**A target volume per atom among crystals of the Cu3Au type**

The search looks among 11 crystals of the Cu3Au type for one with a volume per atom of 11.16 Å³, within 0.20 Å³. Each candidate is calculated in turn with PBEsol+D4 in GPAW. Each candidate's mean atomic mass is known beforehand, as listed below.

| candidate | mean atomic mass (u) |
|---|---|
| Ag3Au | 130 |
| PtMo3 | 121 |
| CoPd3 | 95 |
| TiCo3 | 56 |
| In3Sb | 117 |
| Ni3Pt | 93 |
| AlCo3 | 51 |
| Co3W | 90 |
| Au3Pd | 174 |
| InAg3 | 110 |
| ScGa3 | 64 |

Among crystals of the Cu3Au type, a higher mean atomic mass mostly goes with a larger volume per atom, according to earlier results. The search made use of this. The search begins with InAg3, which gives 17.25 Å³. This lies above the target. A lower mean atomic mass is needed. TiCo3 has 56 u and gives 11.03 Å³. This crystal is therefore the one sought.